**Search among crystals of space group P-43m that contain tellurium for a set band gap**

Question: which of 11 crystals of space group P-43m that contain tellurium has a band gap of 1.1 eV, within 0.1 eV? The band gap is calculated for one candidate at a time, with LDA in GPAW. The crystal structures were relaxed beforehand with PBEsol.

The mean atomic mass, already known, is listed for each candidate:

```
candidate	mean atomic mass (u)
CdHg3Te4	153
BeCd3Te4	107
Zn3HgTe4	113
Be3CdTe4	81
Hg4Te3S	152
Be4Te3Se	62
Zn3CdTe4	102
Hg4TeS3	128
Be3HgTe4	92
Be4TeSe3	50
ZnHg3Te4	147
```

Choice of candidate uses a trend from earlier results: among crystals of space group P-43m that contain tellurium, those with a higher mean atomic mass mostly have a smaller band gap. Run 1 is Hg4Te3S. Result: 0.0 eV. The result lies below the target. The next candidate therefore has a lower mean atomic mass: Zn3HgTe4, at 113 u, which gives 0.6 eV. On a linear estimate, the required mean atomic mass is about 80 u. The nearest remaining crystal, Be3CdTe4 with 81 u, gives 1.9 eV. The last two results, joined by a straight line, point to a mean atomic mass of about 101 u. Taking Zn3CdTe4, at 102 u, gives 0.9 eV. By a straight-line estimate the target lies at a mean atomic mass of about 98 u. Next is Be3HgTe4 (92 u), the closest left: 1.0 eV. Match found. The search ends with this crystal.